Aim: find the biaxial strain in the (0001) plane at which NbN (WC type) has a maximum zone-centre phonon frequency without LO shift of 511 cm⁻¹ (tolerance 1 cm⁻¹). Method: PET-MAD-S 1.6, run in UPET. The available settings are -0.5, 0, +0.5 and +1 %. No runs are possible between or beyond them.

Began at 0 % and got 514 cm⁻¹. Since the value is too high and one run cannot show the trend, a run at -0.5 % follows. It gives 519 cm⁻¹. A straight line through the last two runs reaches the target at about +0.30 %. Nearest available setting is +0.5 %, which gives 509 cm⁻¹. Result: no setting found. 0 % and +0.5 % bracket the target of 511 cm⁻¹ but both miss it by more than the tolerance, and no setting lies between them. Best is +0.5 % (509 cm⁻¹). Linear estimate for the target: about +0.30 %.